Looking among crystals that contain bismuth for one with a given band gap

Out of 15 crystals that contain bismuth, which one has a band gap of 2.66 eV within 0.10 eV? Candidates are calculated one at a time with HSE06 in VASP to answer this. The geometries used here come from an earlier relaxation with PBEsol. Below are the candidates together with their mean atomic mass, which is known already.

| candidate | mean atomic mass (u) |
|---|---|
| Al2Ga2BiSb3 (Pmm2) | 95.96 |
| GaBiO3 (P6_3/mmc) | 65.34 |
| Ge2Bi2Se5 (Cm) | 106.45 |
| Bi4Te3S3 (Cm) | 131.49 |
| Bi4TeSeO4 (Cmmm) | 110.65 |
| Pt2Bi3P (P2_1) | 174.68 |
| AlFe2BiO6 (R3) | 44.36 |
| Cu3BiTe4 (Fmm2) | 113.75 |
| TiRuBi2O6 (C2/m) | 66.29 |
| CdBiBrO2 (P2_1/m) | 86.66 |
| Bi2O3 (R-3c) | 93.19 |
| Ge2BiSb3Te8 (Cm) | 124.31 |
| GeSnBi2Te5 (Cm) | 138.59 |
| LiCr4BiO8 (I-4m2) | 39.42 |
| Bi2SeS2 (Pnma) | 112.21 |

Earlier results for crystals that contain bismuth show that those with a higher mean atomic mass mostly have a smaller band gap, which helps guide the choice of the next candidate.

The first candidate is Ge2BiSb3Te8, and its band gap comes out at 0.34 eV. Being too low, this calls for a candidate with a mean atomic mass that is lower. GaBiO3, at 65.34 u, gives 2.50 eV. The value falls short, so the next choice is AlFe2BiO6, whose mean atomic mass of 44.36 u is lower. Its result is 2.71 eV. This is the crystal we were looking for, so the search stops here.